Matching a target band gap in Mg3H4O5 (P-3m1) by varying the strain along [1-100] under uniaxial stress

The question here is at which strain along [1-100] under uniaxial stress the band gap of Mg3H4O5 (P-3m1) reaches 4.786 eV, within 0.007 eV. We answer it with r2SCAN+rVV10 calculations in VASP. The crystal structures used here had been relaxed beforehand with r2SCAN+D3(BJ). The available settings for this search are -2, -1, 0, +1 and +2 %, so the answer has to be taken from these alone.

The initial setting is -2 %, and it gives 4.864 eV.

With the first run at the extreme setting and its value too high, there is no room to move outward. The search proceeds with -1 % and obtains 4.858 eV.

Going further in the same direction, to 0 %, gives 4.845 eV.

The change was in the right direction but too small, so we go on to +1 % and obtain 4.788 eV.

This is within the tolerance of the target, so the search ends here.